# Biaxial strain in the (100) plane as a control on the volume per atom of TiSi2O6 (C2)

The aim is to find the biaxial strain in the (100) plane at which TiSi2O6 (C2) attains a volume per atom of 14.1 Å³, to within 0.1 Å³. Calculations with rigid-ion Morse in LAMMPS 22 Jul 2025 provide the answer. We restrict the runs to -1, 0, +1 and +2 %, and no intermediate settings are computed.

At 0 %, the first calculation yields 14.4 Å³. The current result is too high, and stretching a crystal usually gives it more volume. The next run therefore uses -1 % and yields 14.1 Å³. This is within the tolerance of the target value, so the search ends.